The question here is the biaxial strain in the (001) plane at which the mean nearest-neighbour distance of YB6 (Pm-3m) comes to 1.8599 Å, within 0.0030 Å. It is answered by calculations with r2SCAN in the unnamed plane-wave code. Calculations can be done at 0, +1.5, +3 and +4.5 % and at no other setting.

At 0 %, the first run gives 1.8236 Å. It is known that stretching a crystal usually moves its atoms apart. With the current value too low, the search continues at +3 %, which yields 1.8619 Å. With this value the target of 1.8599 Å is met, and no further run is needed. To reach exactly 1.8599 Å, the setting would need to be about +2.84 %, as interpolation between runs shows.